The target is an ionisation energy of 5.1 eV, within 0.1 eV. There are 11 films with (110) faces that contain selenium to choose from. Candidates are calculated one by one, using r2SCAN in the unnamed code.

The mean nearest-neighbour distance of every candidate is known from earlier calculations. Here they are.

| candidate | crystal structure | film | mean nearest-neighbour distance (Å) |
|---|---|---|---|
| CuBSe2(110) | I-42d | 5.6 Å | 2.087 |
| HfCu2Se3(110) | C2/m | 3.7 Å | 2.360 |
| InAgSe2(110) | I-42d | 13.1 Å | 2.583 |
| HgCdSe2(110) | Pmn2_1 | 11.4 Å | 2.605 |
| Pb2SeS(110) | P4mm | 15.3 Å | 2.826 |
| Bi2SeO6(110) | Ccce | 5.3 Å | 1.863 |
| CdSe(110) | rock salt | 4.0 Å | 2.600 |
| BaSe(110) | rock salt | 13.9 Å | 3.214 |
| La2SeNF(110) | C2/m | 11.4 Å | 2.461 |
| BeSe(110) | zinc blende | 20.1 Å | 2.212 |
| Th5Si5Se4O16(110) | – | 13 Å, Se at the surface | 1.846 |

Earlier results for films with (110) faces that contain selenium show a trend. Those with a larger mean nearest-neighbour distance mostly have a lower ionisation energy. This guides the choice.

1. Start with Pb2SeS(110). The calculation gives 4.6 eV.
2. The result is below the target. A crystal with a smaller mean nearest-neighbour distance is needed. InAgSe2(110) has a mean nearest-neighbour distance of 2.583 Å, and it gives 5.8 eV.
3. A linear estimate points to a mean nearest-neighbour distance of roughly 2.725 Å. Of the remaining crystals, HgCdSe2(110) is closest, with 2.605 Å. The calculation gives 5.7 eV.

The search ends here without a match. The results so far and the guiding rule place the wanted mean nearest-neighbour distance between 2.605 Å and 2.826 Å. No untried candidate falls in that range. The closest result came from Pb2SeS(110), with 4.6 eV.